## Finding the biaxial strain in the (11-20) plane that gives Al3P2N (P3m1) its target mean nearest-neighbour distance

This part of the work searches over biaxial strain in the (11-20) plane for Al3P2N (P3m1) until its mean nearest-neighbour distance matches 2.1244 Å to within 0.0030 Å, using r2SCAN calculations in GPAW. For now, the set of settings we can run is limited to -1.6, -0.8, 0, +0.8 and +1.6 %.

At 0 %, the starting point, the result is 2.1328 Å. So far the result is too high. Since stretching a crystal usually moves its atoms apart, we moved to -1.6 % next, and that gave 2.1070 Å.

From the last two points, a straight line hits the target at roughly -0.52 %. The closest setting on offer is -0.8 %, with a result of 2.1193 Å. No setting meets the tolerance. The neighbours -0.8 % and 0 % bracket the target of 2.1244 Å, with -0.8 % nearer at 2.1193 Å. Drawing a straight line between their results, we would expect 2.1244 Å at about -0.50 %.